Which of 11 crystals that contain scandium reaches a formation energy of −3.003 eV/atom, within 0.100 eV/atom? To answer this, the formation energy is computed with SevenNet-l3i5 in SevenNet 0.13.0 for one candidate at a time.

For each candidate, the volume per atom is known from previous calculations. The values are as follows.

| candidate | structure | volume per atom (Å³) |
|---|---|---|
| YSc2AlN4 | R3m | 11.541 |
| LaScTaNbO8 | I-4 | 12.863 |
| ScCdGe | P6_3mc | 20.469 |
| YSc3AlInAs6 | Pmm2 | 21.803 |
| Sc3GaN4 | R-3m | 11.093 |
| ScInCd3O6 | R3m | 15.234 |
| Ca2Sc2As2C | P-6m2 | 23.053 |
| Ba2ScSbO6 | P4/mmm | 14.491 |
| Sc3In5N8 | Cmm2 | 15.527 |
| Sc2Si2O7 | C2/m | 11.828 |
| LaScTaNbO8 | Cm | 14.009 |

For crystals that contain scandium, a larger volume per atom has mostly been found together with a higher formation energy in earlier results. The search uses this to decide which candidate to calculate next.

The first candidate is Sc2Si2O7, whose formation energy comes out as −3.163 eV/atom. This is too low, so the next candidate should have a larger volume per atom. The choice is LaScTaNbO8 (I-4), whose volume per atom is 12.863 Å³, and it gives −3.061 eV/atom. This crystal satisfies the target within the tolerance, which ends the search after two runs.